Tuning the in-plane stress of LaSb (rock salt) by biaxial strain in the (001) plane

Target: an in-plane stress of -2.88 GPa for LaSb (rock salt), within 0.30 GPa. I vary the biaxial strain in the (001) plane and calculate with PET-OMat-S, using UPET. Only -2, -1, +1 and +2 % can be computed, so I stay with those.

I start at +1 %. It gives 1.21 GPa. So far the result is too high. I know that more stretching needs more tensile stress. That points to -1 %, and there I got -1.39 GPa. From a straight line through the last two runs: about -2.1 %. Next run at -2 %, the closest I can use. Result: -3.01 GPa. This result is within the tolerance, so no further runs are needed.

Below are all runs, in the order in which I ran them.

```
strain (%),in-plane stress (GPa)
1,1.21
-1,-1.39
-2,-3.01
```